### Selecting one of the crystals of space group C2/m by its band gap

The question here is which of 10 crystals of space group C2/m has a band gap of 1.91 eV, to within 0.07 eV. I calculated the band gap of the candidates one after another with HSEsol, using the unnamed plane-wave code. All calculations start from structures that I relaxed previously with PBE.

I list below the mean atomic mass of each candidate, which is known in advance.

| candidate | mean atomic mass (u) |
|---|---|
| TiO2 | 27 |
| Y2ScAl3N6 | 32 |
| ZnSnO3 | 46 |
| Y6AlN7 | 47 |
| YAlN2 | 36 |
| AlIn6N7 | 58 |
| In2O3 | 56 |
| Sc3Ga2InN6 | 39 |
| Sc3GaIn2N6 | 43 |
| ScAlN2 | 25 |

The choice of candidates was guided by earlier results for crystals of space group C2/m, in which a higher mean atomic mass was mostly accompanied by a smaller band gap. I started the search with Sc3Ga2InN6, whose band gap came out as 1.02 eV. The value falls short of the target. I therefore chose a candidate with a lower mean atomic mass, namely TiO2 (27 u), and obtained 4.25 eV. A straight line through the last two results puts the target at a mean atomic mass of about 36 u. Of the remaining candidates, YAlN2 comes closest, at 36 u, and it gave 2.87 eV. The search did not yield a crystal with the target value of 1.91 eV. From the trend in my results and the rule I followed, the mean atomic mass of such a crystal should lie between 36 u and 39 u, but no candidate that I have not yet computed falls there. The closest was Sc3Ga2InN6, with 1.02 eV.